Wanted is the biaxial strain in the (0001) plane at which the band gap of Si3N4 (P31c) comes to 4.688 eV, give or take 0.020 eV. The answer comes from calculations with PBE+D3(BJ) in VASP. The structures were not relaxed with the method used here. They were relaxed with PBEsol first. Results can be obtained at -2.4, -1.6, -0.8 and 0 % only.

The first run, at −1.6 %, gives 4.986 eV.
This is too high. One run does not show which way to go, so a second run follows at −0.8 %. It gives 4.841 eV.
Joined by a straight line, the last two runs reach the target at about +0.04 %. So the next run is at 0 %, the nearest setting available. It gives 4.691 eV.
This is within the tolerance of the target. The search ends with three runs in total.

The table lists each run described above, in order.

| strain (%) | band gap (eV) |
|---|---|
| −1.6 | 4.986 |
| −0.8 | 4.841 |
| 0 | 4.691 |